The goal is a density of 6.84 g/cm³, within 0.01 g/cm³, for SrPb (Cmcm). The setting to adjust is the strain along [100] under uniaxial stress, and each run uses PBEsol in VASP 6.6.1. The settings that can be run are -1, 0, +1 and +2 %, and nothing in between.

Starting at 0 %, the result is 6.91 g/cm³. So far the result is too high, and it is known that stretching a crystal usually lowers its density. The search therefore continues with +1 % and obtains 6.88 g/cm³. Drawing a straight line through the last two results gives an estimate of about +2.3 %. We run at +2 %, the nearest available setting, and get 6.84 g/cm³. This result lies within the tolerance, and the search ends here.

For reference, here are the runs just described, listed in the order in which they were done.

\begin{tabular}{lr}
\hline
strain (\%) & density (g/cm³) \\
\hline
0 & 6.91 \\
1 & 6.88 \\
2 & 6.84 \\
\hline
\end{tabular}